Adjusting pressure to reach a chosen band gap in Al2Ga2Se3S (P3m1)

Question: at which pressure does the band gap of Al2Ga2Se3S (P3m1) reach 1.239 eV, within 0.020 eV? Calculations with r2SCAN+D3(BJ) in VASP are used to find out. The available settings are 0, 1, 2, 3 and 4 GPa, and no others can be run.

The first setting tried is 0 GPa, which gives 1.365 eV.
First run used the outermost setting, and the value was too high. That leaves settings on one side only. Next: 2 GPa, which gives 1.141 eV.
Drawing a straight line through the two latest results points to roughly 1.1 GPa. At 1 GPa, the nearest setting, the value is 1.234 eV.
This meets the target of 1.239 eV. Search ends.